We want the lattice parameter c of Ga3AlN4 (Pm) to be 5.46 Å, within 0.01 Å, and vary the pressure to get there. The calculations use MACE-MPA-0 in MACE. Only the following settings can be run: 0, 5, 10, 15 and 20 GPa.

The first run, at 10 GPa, gives 5.42 Å. The value so far is too low. Since pressure usually shortens the lattice parameters, the next setting should lie on the side that corrects this, so the next run uses 0 GPa. It gives 5.52 Å.

Drawing a straight line through the last two points puts the target near 6.0 GPa. We run at 5 GPa, the closest setting, and get 5.47 Å. The result falls within the tolerance. No further runs are needed.